### The elastic constant C33 as a search criterion across crystals of space group I-4m2

We look among 11 crystals of space group I-4m2 for one with an elastic constant C33 of 142 GPa, within 20 GPa. The elastic constant C33 is calculated for one candidate at a time, with MACE-MPA-0 in MACE 0.3.16.

Known values of formation energy from earlier calculations:

```
candidate  formation energy (eV/atom)
YTaSi2O8                        -3.11
AlGa2As3                        -0.40
GaIn2Bi2P                       -0.03
TaNbB2O8                        -2.75
GaIn4As4P                       -0.25
YTi2TaO8                        -3.15
CeCuAgGe2                       -0.41
Cu3Pd3Sb2                       -0.22
Ge4Pb                            0.14
GeSnO4                          -1.71
Ge5Sn2Pb3                        0.17
```

In earlier results for crystals of space group I-4m2, a lower elastic constant C33 mostly comes with a higher formation energy. Candidates are chosen with this in mind.

The first candidate is GeSnO4. Its elastic constant C33 comes out at 199 GPa.

This is too high, so a crystal with a higher formation energy is next: CeCuAgGe2, with -0.41 eV/atom. It gives 135 GPa.

The tolerance is met. The search is complete after two runs.